## A crystal with a set band gap, sought among crystals of space group R-3m that contain oxygen

We look among 9 crystals of space group R-3m that contain oxygen for one with a band gap of 1.53 eV, within 0.10 eV. The candidates are calculated one after the other with PW91, using SIESTA 5.4.2. The calculations use structures that had previously been relaxed with PBEsol. The mean atomic mass of each candidate is known already. The values are these:

| candidate | mean atomic mass (u) |
|---|---|
| CoPdO2 | 49 |
| ZnCd4O5 | 60 |
| KAsO2 | 37 |
| CoPtO2 | 72 |
| Mg4ZnO5 | 24 |
| Mg3ZnO4 | 25 |
| Ca4ZnO5 | 31 |
| KSbO2 | 48 |
| KBiO2 | 70 |

Since earlier results for crystals of space group R-3m that contain oxygen show the band gap mostly to be smaller when the mean atomic mass is higher, the candidates are chosen with this in mind. We start with CoPdO2. Its band gap is 0.00 eV. That is too low, so the next candidate is a crystal with a lower mean atomic mass: Ca4ZnO5, whose mean atomic mass is 31 u. It gives 3.46 eV. Assuming a straight line through the last two results gives an estimated mean atomic mass of 41 u. Of the candidates still open, KAsO2, with 37 u, is closest. It gives 0.47 eV. This brings the search to a close after three runs. The target was 1.53 eV, and the results indicate that the wanted crystal should have a mean atomic mass between 31 u and 37 u. Since no untried candidate lies between these values, nothing further is computed. The best approach came from KAsO2, at 0.47 eV.